### Solution: the biaxial strain in the (100) plane needed for a given density of CeGa6Pd (P4/mmm)

At which biaxial strain in the (100) plane does the density of CeGa6Pd (P4/mmm) reach 7.55 g/cm³, within 0.01 g/cm³? Calculations with r2SCAN in VASP answer this. The available settings are -3, -2, -1 and 0 %, and no other values can be run.

Starting at -2 %, we obtain 7.62 g/cm³. It is known that stretching a crystal usually lowers its density. Since the value so far is too high, this points the search toward -1 %, and that setting gives 7.55 g/cm³. The search is therefore complete after two runs, with the result within the tolerance.